Among 9 crystals that contain titanium, one is to be found whose bulk modulus equals 151 GPa within a tolerance of 7 GPa. The candidates are calculated one after another, with PET-OMat-S in UPET 0.3.1. Earlier calculations provide the formation energy for every candidate, as given in the following table.

| candidate | structure | formation energy (eV/atom) |
|---|---|---|
| TiCrWN3 | P3m1 | -0.713 |
| Ti2AlCo | P4/mmm | -0.355 |
| Ti2CuRu | P4mm | -0.201 |
| Ti2PtSi2 | P4/mbm | -0.900 |
| TiSn3Te4S4 | R3m | -0.414 |
| ZrTiMoN3 | P3m1 | -1.232 |
| TiTa7C8 | Pmmm | -0.690 |
| Ti2Al2Cu3Ag | Pm | -0.147 |
| TiGa2Ag | P4/mmm | -0.281 |

The selection is guided by earlier results for crystals that contain titanium, in which a higher formation energy mostly accompanies a lower bulk modulus.

The first candidate chosen is TiTa7C8. Its bulk modulus is calculated as 312 GPa.

Since the result exceeds the target, the next candidate should have a higher formation energy. Ti2CuRu is chosen (-0.201 eV/atom), and 152 GPa is obtained.

This crystal is therefore the one sought, and the search is ended.